### Which of the germanium-doped crystals has the wanted substitution energy

Which of 12 germanium-doped crystals has a substitution energy of 1.4 eV, within 0.1 eV? The substitution energy is calculated with PBEsol in the unnamed plane-wave code, one candidate at a time.

The table lists the distance to the site's neighbours of each candidate from earlier calculations.

| candidate | crystal structure | defect | mean distance to neighbours (Å) |
|---|---|---|---|
| SrTiO3 | I4/mcm | Ge-doped, cell of 40 atoms | 1.91 |
| YC2 | I4/mmm | Ge-doped, cell of 24 atoms | 1.81 |
| CuAg2PSe4 | I-4 | Ge-doped, cell of 40 atoms | 2.39 |
| AlSi2O6 | C222 | Ge-doped, cell of 36 atoms | 1.73 |
| TaBiO4 | P-1 | Ge-doped, cell of 24 atoms | 2.40 |
| Mg2InSbN4 | Pmn2_1 | Ge-doped, cell of 32 atoms | 1.88 |
| BAs | – | Ge-doped, sheet, cell of 32 atoms | 1.97 |
| Cu2AgSn | Pmn2_1 | Ge-doped, cell of 32 atoms | 2.73 |
| InPt7 | Fm-3m | Ge-doped, cell of 32 atoms | 2.76 |
| TiSi | Pnma | Ge-doped, cell of 32 atoms | 2.59 |
| InSb | Cmcm | Ge-doped, cell of 24 atoms | 2.95 |
| BeSnAs2 | I-42d | Ge-doped, cell of 32 atoms | 2.48 |

Earlier work on germanium-doped crystals links distance to the site's neighbours to substitution energy. A larger distance to the site's neighbours mostly comes with a lower substitution energy. The choice of candidates follows this.

For the first candidate, Ge-doped CuAg2PSe4, the substitution energy is -0.5 eV. Below target. We move to a smaller distance to the site's neighbours and calculate Ge-doped AlSi2O6, at 1.73 Å. This gives 1.4 eV. The result matches the target within the tolerance. The search ends with this crystal after two runs.